### Strain along [001] under uniaxial stress and the minimum direct gap of BP (zinc blende)

Calculations with LDA in GPAW 26.7.0 show at which strain along [001] under uniaxial stress the minimum direct gap of BP (zinc blende) comes to 3.337 eV, within 0.010 eV. We can compute results at 0, +0.8, +1.6 and +2.4 %, and at no other setting.

A first run at 0 % gives 3.427 eV.

The search started from an extreme setting. That run gave a value that was too high. All remaining settings therefore lie on one side. The next choice was +1.6 %, which gave 3.316 eV.

Since the target lies between the results at 0 % and +1.6 %, we choose +0.8 %. This gives 3.371 eV.

Between the neighbouring settings +0.8 % and +1.6 %, the result passes the target of 3.337 eV. Neither result is within the tolerance. The closest value is 3.316 eV, from +1.6 %. A straight line between the two points meets the target at about +1.29 %.